The aim here is to find the pressure at which MgCl2 (R-3m) has a volume per atom of 19.67 Å³, within 0.10 Å³. The calculations use r2SCAN+rVV10 in VASP. The available runs cover 0, 1, 2 and 4 GPa, and nothing in between or beyond.

A first calculation at 0 GPa comes out at 21.97 Å³.
So far the result is too high. We know that pressure lowers the volume per atom, so the search moves to 2 GPa. That run gives 20.53 Å³.
Drawing a straight line through the last two results puts the target near 3.2 GPa. The nearest setting we can use is 4 GPa, with a result of 19.62 Å³.
This is close enough to the target of 19.67 Å³, and the search ends after three runs.

To keep track, the runs above are listed again in the table, in the same order in which they were made.

```
pressure (GPa)  volume per atom (Å³)
0                              21.97
2                              20.53
4                              19.62
```